## Dependence of the volume per atom of ZrTiCrN3 (Imm2) on biaxial strain in the (001) plane

For ZrTiCrN3 (Imm2), the biaxial strain in the (001) plane is sought at which the volume per atom equals 10.31 Å³, with a tolerance of 0.01 Å³. The values are obtained from calculations with MACE-MPA-0 in MACE 0.3.16. Calculations can be performed only at the following settings: -0.5, 0, +0.5 and +1 %.

At 0 %, the first run produces a value of 10.19 Å³. The result so far is too low. The relation that stretching a crystal usually gives it more volume determines the side on which the search continues, and the calculation at +1 % yields 10.31 Å³. This agrees with the target within the tolerance, so no further calculation is required.